Finding the strain along the line at right angles to a shortest lattice vector under uniaxial stress at which WMoS4 (single layer) reaches a given mean nearest-neighbour distance

This search looked for the strain along the line at right angles to a shortest lattice vector under uniaxial stress that brought the mean nearest-neighbour distance of WMoS4 (single layer) to 2.4119 Å, with a tolerance of 0.0006 Å, using PBE in ABINIT. Only the settings -1.5, -0.75, 0, +0.75 and +1.5 % were available for the runs.

The search began at 0 %, which gave 2.4158 Å. The run left the value too high. As stretching a crystal usually moves its atoms apart, the setting was moved to -0.75 %, and the result was 2.4118 Å. This was within the tolerance of the target, and the search ended after two runs. Between the runs made, the value of exactly 2.4119 Å corresponded to about -0.731 %.